This search looked among 14 crystals of three elements for one with a density of 7.262 g/cm³, within 0.400 g/cm³. Candidates were calculated one after another using PBEsol in the unnamed plane-wave code.

Known values of mean atomic mass for the candidates are listed below.

```
candidate  structure  mean atomic mass (u)
Si7Ge4C           Cm                  41.6
ZrTa3C4         Pmmm                  85.3
TaNb3Ru4        Cmmm                 108.0
Ta2Al3Pt    P6_3/mmc                 106.3
Ba2SrF6        P-3m1                  52.9
Co3Pt4Sn4       P3m1                 130.2
Hf3InN4        Pm-3m                  88.3
Sc4AlN5         I4/m                  27.7
YTlO3            R32                  68.3
AlGaO3           R-3                  28.9
Ca3GeS          Imma                  45.0
CsNbO3          P4mm                  54.8
Ta5SbAs3          Cm                 139.0
Zn3BeSe4       P-43m                  65.1
```

The choice of the next candidate was guided by earlier results for crystals of three elements: in these, a higher mean atomic mass was mostly found together with a higher density.

The first calculation, for Si7Ge4C, gave a density of 3.653 g/cm³. This was too low, so a crystal with a higher mean atomic mass came next: Zn3BeSe4, with a mean atomic mass of 65.1 u. It gave 5.180 g/cm³. A straight line through the last two results put the target at a mean atomic mass of about 97.1 u. Of the crystals left, Hf3InN4 came nearest (88.3 u), and it gave 12.375 g/cm³. From the last two results, a straight line pointed to a mean atomic mass of about 71.8 u. The remaining crystal closest to this was YTlO3, with 68.3 u. Its result was 7.841 g/cm³. No crystal was found. Over four runs, the computed values, together with the search rule, narrowed the expected mean atomic mass to the range from 65.1 u to 68.3 u. No untried candidate lay in this range. The closest computed value was 7.841 g/cm³, for YTlO3.